Searching crystals of space group Cmce for a target density

The question is which of 15 crystals of space group Cmce has a density of 8.45 g/cm³ within 0.40 g/cm³. To answer it, we calculate the density with PBEsol in VASP, taking the candidates one by one. As a guide, the following table gives the known mean atomic mass of each candidate.

```
candidate  mean atomic mass (u)
Cr                         52.0
Rb                         85.5
Si                         28.1
Ti                         47.9
Cu                         63.5
F                          19.0
Ag                        107.9
Co                         58.9
V                          50.9
Ru                        101.1
Rh                        102.9
Sb                        121.8
Mn                         54.9
Al                         27.0
Bi                        209.0
```

Since earlier results for crystals of space group Cmce mostly pair a higher mean atomic mass with a higher density, we can use the mean atomic mass to steer the search among these candidates. Our first choice is Cr, for which we obtain 7.46 g/cm³. As the last result is too low, we pick Cu, whose mean atomic mass of 63.5 u is higher, and find 8.82 g/cm³. Since this is within the tolerance of the target, this crystal is the one we were looking for.